## Screening crystals that contain sulfur for a given band gap

Aim: among 8 crystals that contain sulfur, find one with a band gap of 2.67 eV (tolerance 0.10 eV). Each candidate is calculated in turn with PBEsol+SOC, using GPAW. These calculations use geometries relaxed earlier with r2SCAN. Each candidate's mean atomic mass, known beforehand, is listed below.

```
candidate	structure	mean atomic mass (u)
ScP2S4I	P4/mmm	45
TiSn3S8	R-3m	55
LiAlS2	I-42d	25
NaAuH2S2	Pm	48
SrCa2S3	P-3m1	44
CdSnS2	P4/mmm	74
NaAlS2	I-42d	29
AlAgSiS4	I-4	42
```

Past results for crystals that contain sulfur: where the mean atomic mass is higher, the band gap is mostly smaller. Choosing candidates on that basis. For ScP2S4I, taken first, the calculated band gap is 0.00 eV. Since the last result is too low, tried NaAlS2 (a lower mean atomic mass, 29 u) and got 3.53 eV. Since the last result is too high, tried AlAgSiS4 (a higher mean atomic mass, 42 u) and got 2.64 eV. This is the crystal sought (target 2.67 eV). Search stopped after three runs.